We search 12 crystals of space group I4/mmm for a density of 19.04 g/cm³, within 0.50 g/cm³, using PBE calculations in VASP, one candidate after another.

Each candidate's mean atomic mass is given below. It does not need to be calculated:

```
candidate	mean atomic mass (u)
GaGe2O4	39.9
Ir3Bi	196.4
Si4P	28.7
Na2Li2ZrP2	30.4
GaW2	145.8
Y2Si2F	50.6
Li3Ge4N	40.7
BeGa2C2	34.5
K3Pd	55.9
Sn3SeS2	83.2
Sn3PbSe4	109.9
TaSi3	66.3
```

For crystals of space group I4/mmm, the mean atomic mass and the density mostly rise together in earlier results, with a higher mean atomic mass going with a higher density. The choice below follows this.

The first candidate is Sn3SeS2, with a density of 5.31 g/cm³. Too low. A higher mean atomic mass is needed, so Ir3Bi (196.4 u) is next, giving 19.14 g/cm³. This crystal matches the target of 19.04 g/cm³ within the tolerance, so it is the one we were looking for.